## A hunt through crystals that contain tin for a given volume per atom

Among 10 crystals that contain tin, we seek one whose volume per atom is 9.5 Å³, within 0.4 Å³. Calculations with PBE+U in VASP check the candidates one at a time.

For each candidate, the table shows its known mean atomic mass.

\begin{tabular}{lr}
\hline
candidate & mean atomic mass (u) \\
\hline
Mn4SiSnO8 (I-4m2) & 35.32 \\
EuNb6GeSn4 (R-3m) & 104.74 \\
LiNiSn2O6 (C2/c) & 39.90 \\
Sr5CoSn3O12 (Cm) & 49.77 \\
Na2CoSnO4 (Pc) & 35.95 \\
Gd2SnS5 (Pbam) & 74.19 \\
Li5Ni5Sn2O12 (C2) & 31.57 \\
KVSn3O8 (Cm) & 44.17 \\
KCrSn3O8 (Cm) & 44.25 \\
RbFeSn3O8 (Cm) & 48.11 \\
\hline
\end{tabular}

For crystals that contain tin, earlier results point one way. When the mean atomic mass is higher, the volume per atom is mostly larger too. That helps decide which candidate to try.

For KVSn3O8, the first candidate, the volume per atom is 13.9 Å³.

That is too high. So the next crystal should have a lower mean atomic mass. We pick Mn4SiSnO8, with 35.32 u. It gives 11.9 Å³.

To bring the value down, we need a lower mean atomic mass. Li5Ni5Sn2O12 has 31.57 u and gives 9.6 Å³.

That is close enough to 9.5 Å³. The search among the crystals ends here.